Which of 14 crystals that contain aluminium has a formation energy of -0.172 eV/atom, within 0.040 eV/atom? We calculated the formation energy with PBEsol in the unnamed code, one candidate at a time. The table below lists the mean nearest-neighbour distance of each candidate from earlier calculations.

| candidate | structure | mean nearest-neighbour distance (Å) |
|---|---|---|
| AlIn2As2P | Cm | 2.4584 |
| AlIn2PN2 | Pm | 2.1094 |
| AlIn4Sb2As3 | Cm | 2.6084 |
| NbAlC | R3m | 2.0896 |
| Al5Ga3N8 | Pm | 1.9009 |
| Al5B3N8 | Pm | 1.6884 |
| Al4CuW | Cmme | 2.5659 |
| TiAlNiRu | P4mm | 2.5538 |
| Ta3Al2W3 | R32 | 2.5946 |
| Al2BiP | P3m1 | 2.4823 |
| Al5Co4Pt | P4/mmm | 2.4707 |
| NaAlGa | P4/nmm | 2.8035 |
| Al4RuOs | P2_1/c | 2.5654 |
| Al4CoNi3 | R3 | 2.3845 |

We guided the choice by a trend seen in earlier results for crystals that contain aluminium. Those with a larger mean nearest-neighbour distance mostly show a higher formation energy.

Al5Co4Pt was calculated first. It gives -0.679 eV/atom. The value is too low. The next candidate, NaAlGa, has a larger mean nearest-neighbour distance of 2.8035 Å and gives -0.072 eV/atom. The value is too high. The next candidate, AlIn4Sb2As3, has a smaller mean nearest-neighbour distance of 2.6084 Å and gives -0.160 eV/atom. This is the crystal that was sought.